The question is which of 12 crystals with the rock-salt structure has a lattice parameter a of 4.8592 Å, within 0.0800 Å. The lattice parameter a is calculated for one candidate at a time with revPBE+D3(BJ) in VASP 6.6.1. Values of mean atomic mass are known in advance for all candidates and are shown below.

| candidate | mean atomic mass (u) |
|---|---|
| CdS | 72.23 |
| MgO | 20.15 |
| MgS | 28.18 |
| LaP | 84.94 |
| CdO | 64.20 |
| BiTe | 168.29 |
| RbBr | 82.69 |
| WGe | 128.24 |
| InP | 72.90 |
| CdSe | 95.69 |
| NaI | 74.95 |
| RbCl | 60.46 |

Among crystals with the rock-salt structure, mean atomic mass and lattice parameter a mostly rise together according to earlier results. This trend was used to pick the next candidate.

The search begins with MgO. Its lattice parameter a comes out as 4.1864 Å. As the result is below the target, RbCl was chosen next for its higher mean atomic mass (60.46 u). This gives 6.6704 Å. From a straight line through the two most recent results, a mean atomic mass of about 31.07 u is expected to meet the target. MgS, with 28.18 u, is nearest among those left and yields 5.1133 Å. No crystal meeting the criterion was identified in three runs. The required mean atomic mass is estimated to lie between 20.15 u and 28.18 u, judging from the results obtained and the rule followed in the search. None of the candidates not yet computed has a value in that range. The best result was recorded for MgS: 5.1133 Å.